## On the biaxial strain in the (001) plane at which SrHfO3 (I4/mcm) attains a prescribed mean nearest-neighbour distance

At what biaxial strain in the (001) plane does the mean nearest-neighbour distance of SrHfO3 (I4/mcm) come to 2.171 Å, within a tolerance of 0.001 Å? This is settled by calculations at the PBEsol level in VASP. Calculations are, however, available only at -2.25, -1.5, -0.75 and 0 %, so the answer must be drawn from these settings alone.

At -1.5 %, the calculation yields 2.156 Å. 0 % is the setting taken next. The reasoning is straightforward: the value is at present too low, and stretching a crystal usually moves its atoms apart. At 0 % the calculation gives 2.170 Å. This agrees with the target of 2.171 Å to within the tolerance, and the search ends after two runs.